## Setting the strain along [001] under uniaxial stress to reach a chosen transverse strain in Al6Sb3AsP2 (Cm)

We want to find the strain along [001] under uniaxial stress at which the transverse strain of Al6Sb3AsP2 (Cm) reaches 0.382 %, within 0.040 %. We answer this with calculations using PBE in the unnamed plane-wave code. The runs are limited to -1.6, -0.8, +0.8 and +1.6 %.

We begin with a run at +0.8 %. It gives −0.205 %.

The result was too low, so the setting had to change. From physics, a crystal that is stretched in one direction usually shrinks across it. This points to −0.8 %, which gave 0.197 %.

The last two runs give a linear estimate of about −1.54 %. The nearest available setting is −1.6 %. It gives 0.407 %.

That is close enough to the target of 0.382 %. The search stops here.

Every run from the steps above appears in the table below, with the first run at the top.

| strain (%) | transverse strain (%) |
|---|---|
| 0.8 | −0.205 |
| −0.8 | 0.197 |
| −1.6 | 0.407 |